We look for a crystal among 10 crystals of space group Amm2 whose minimum direct gap is 1.313 eV, to within 0.090 eV. Each candidate is calculated separately with PBEsol, using VASP. For each candidate, the volume per atom is known from previous calculations, as listed here.

```
candidate,volume per atom (Å³)
CaSn2PbO6,13.152
Na2LiS3,20.084
SrCaSn2O6,13.345
KNbO3,12.829
Ga3InP4,21.380
Ca2HfSnO6,13.432
CaZnCd2O4,15.293
ZrHf2TiO8,10.623
BaZr2SnO6,14.589
Ga4AsP3,20.691
```

The choice is guided by earlier results for crystals of space group Amm2. In those, crystals with a larger volume per atom mostly show a smaller minimum direct gap.

1. Run 1: CaSn2PbO6, which gives 2.545 eV.
2. We are above the target and go to a larger volume per atom: the calculation for Na2LiS3, with a volume per atom of 20.084 Å³, yields 1.574 eV.
3. That is too high, so a crystal with a larger volume per atom is next: Ga3InP4, with a volume per atom of 21.380 Å³. It gives 1.028 eV.
4. A straight line through the last two results puts the target at a volume per atom of about 20.704 Å³. Of the remaining candidates, Ga4AsP3 (20.691 Å³) comes nearest. It gives 1.254 eV.

This value matches the target of 1.313 eV, so the crystal is the one sought, and we stop here.